At what share of Si replaced by Ge would the shear modulus of Si (diamond) reach 61.35 GPa, within 0.70 GPa? Calculations with PBEsol in GPAW were used to find out. Only a fixed set of settings was available for the simulations: 0, 37.5, 62.5, 75 and 100 %.

At 62.5 %, the starting point, the result was 54.20 GPa. Too low, and with only one point the direction was unknown. A second run at 100 % gave 47.33 GPa. Fitting a straight line to the last two runs gave an estimate of about 23 %. The closest available setting was 37.5 %, and it yielded 57.29 GPa. A linear estimate from the last two runs put the target near 12 %, so the run was made at 0 %, the closest setting available. It gave 61.20 GPa. This settled it: 0 % gave 61.20 GPa, meeting the target of 61.35 GPa after four runs.